## Searching among crystals of two elements for a given longitudinal speed of sound

Which of 11 crystals of two elements has a longitudinal speed of sound of 4.14 km/s, within 0.10 km/s? The longitudinal speed of sound is calculated with vdW-DF-C09 in SIESTA, one candidate at a time.

Earlier calculations provide the following mean nearest-neighbour distance for the candidates.

```json
[
  {"candidate": "SiSn (zinc blende)", "mean nearest-neighbour distance (Å)": 2.6183},
  {"candidate": "RuW (WC type)", "mean nearest-neighbour distance (Å)": 2.7312},
  {"candidate": "LaAu (CsCl type)", "mean nearest-neighbour distance (Å)": 3.1894},
  {"candidate": "Al2Ru (I4/mmm)", "mean nearest-neighbour distance (Å)": 2.5987},
  {"candidate": "HfZn2 (cubic Laves)", "mean nearest-neighbour distance (Å)": 2.7036},
  {"candidate": "PdPb2 (I4/mmm)", "mean nearest-neighbour distance (Å)": 2.9656},
  {"candidate": "WMo (CsCl type)", "mean nearest-neighbour distance (Å)": 2.7290},
  {"candidate": "InP (wurtzite)", "mean nearest-neighbour distance (Å)": 2.5652},
  {"candidate": "PdSe2 (Pa-3)", "mean nearest-neighbour distance (Å)": 2.5420},
  {"candidate": "WO3 (Cmcm)", "mean nearest-neighbour distance (Å)": 1.8232},
  {"candidate": "HfCd2 (cubic Laves)", "mean nearest-neighbour distance (Å)": 2.9387}
]
```

Among crystals of two elements, a larger mean nearest-neighbour distance has mostly gone with a lower longitudinal speed of sound in earlier results. The choice of candidates follows this. For the first candidate, LaAu, the calculated longitudinal speed of sound is 3.06 km/s. The result falls short of the target. The next candidate should have a smaller mean nearest-neighbour distance, and HfCd2, at 2.9387 Å, is chosen. It yields 4.07 km/s. The result matches the target of 4.14 km/s within the tolerance. This crystal is the one looked for.